I go through 9 crystals that contain zinc one by one, calculating the band gap with PBE in CP2K 2026.2, until one is within 0.07 eV of 1.35 eV. Structure relaxation was done earlier, with PBEsol. The mean atomic mass of each candidate, known before the search:

| candidate | structure | mean atomic mass (u) |
|---|---|---|
| Zn2SiSnO6 | R3 | 37 |
| MgZn2O3 | P3m1 | 34 |
| Sc2ZnAl | P4/mmm | 46 |
| Zn3SeS2 | R3 | 57 |
| Zn4OsN4 | P-43m | 56 |
| MnZn4Ni3 | P4/mmm | 62 |
| Zn2Sn2SeS3 | P3m1 | 68 |
| ZnInCdPt | P4mm | 122 |
| Zn2Sn2C3 | R3m | 58 |

In earlier results for crystals that contain zinc, mean atomic masses and band gaps mostly move in opposite directions, a higher mean atomic mass with a smaller band gap. That guides which candidate I try. I begin with Zn2SiSnO6 and get 2.10 eV. Above target, so I go to MnZn4Ni3, with a higher mean atomic mass of 62 u, and get 0.00 eV. Linear estimate: a mean atomic mass of about 46 u. Among the remaining crystals Sc2ZnAl comes closest at 46 u. It gives 0.00 eV. No match found. I made three runs in total. The data so far and the search rule suggest the crystal should have a mean atomic mass from 37 u to 46 u, but every candidate left untried falls outside that range. The closest was Zn2SiSnO6 (2.10 eV).